**Finding the biaxial strain in its plane at which TaWTe4 (single layer) reaches the wanted mean nearest-neighbour distance**

We look for the biaxial strain in its plane at which TaWTe4 (single layer) has a mean nearest-neighbour distance of 2.7667 Å, within 0.0020 Å. All runs use PBEsol in CP2K 2026.2. At present, runs can be done only at -1.5, 0, +1.5 and +3 %.

At 0 %, the first run gives 2.7540 Å.

The value so far is too low. Since stretching a crystal usually moves its atoms apart, the next run used +1.5 %, which gave 2.7610 Å.

By a straight line through the last two points, the target lies near +2.7 %. At +3 %, the closest available, the result is 2.7698 Å.

The search ends without a match. Between the neighbouring settings +1.5 % and +3 % the result crosses 2.7667 Å, but neither falls within tolerance. +3 % comes closest, with 2.7698 Å, and a straight line between the two gives about +2.5 %.